# A crystal with a chosen effective electron mass from among crystals that contain gallium

The task is to find one of 13 crystals that contain gallium whose effective electron mass is 0.39 mₑ, within 0.01 mₑ. The effective electron mass is obtained from calculations with r2SCAN in VASP 6.6.1, made for a single candidate at a time.

Previous calculations have already established the band gap of the candidates, and these values are listed here.

\begin{tabular}{lr}
\hline
candidate & band gap (eV) \\
\hline
GaInP2 (Pmn2\_1) & 1.5 \\
Al2Ga2SbAs2P (Aem2) & 1.0 \\
GaAsO4 (P3\_121) & 4.0 \\
MgAl2Ga2CdO8 (Imm2) & 3.5 \\
GaBiTeS2 (Imm2) & 1.2 \\
AlGaTlP3 (P3m1) & 0.9 \\
GaInCdS4 (P222) & 2.0 \\
Al2Ga2SbAs2P (Ama2) & 1.1 \\
Al2Ga3InN6 (R3) & 2.5 \\
Cs2AlGaS4 (C2) & 3.8 \\
Al2GaP2N (Imm2) & 1.2 \\
GaInCd4Ag2Se8 (Amm2) & 0.7 \\
YAl2Ga3N6 (P-4m2) & 2.1 \\
\hline
\end{tabular}

For crystals that contain gallium, earlier results suggest a simple guide: a larger band gap usually comes with a larger effective electron mass. The choice of candidates follows this rule.

1. Taking GaInCdS4 as the first candidate, we obtain an effective electron mass of 0.22 mₑ.
2. To raise the result, a crystal with a larger band gap is chosen, namely Al2Ga3InN6 at 2.5 eV, and it yields 0.21 mₑ.
3. With Al2Ga3InN6 the result moves away from the target rather than towards it. The band gap is thus not all that matters, though it still guides the further search. As the last result is too low, we move to MgAl2Ga2CdO8, whose band gap is larger at 3.5 eV, and obtain 0.31 mₑ.
4. The value is below the target, and the next candidate is therefore GaAsO4, whose band gap of 4.0 eV is larger. Its result is 0.42 mₑ.
5. A straight line through the last two results puts the target at a band gap of about 3.9 eV. Of the candidates left, Cs2AlGaS4 comes nearest, with 3.8 eV, and it gives 0.39 mₑ.

The value lies within the tolerance, so this is the crystal the search was meant to find.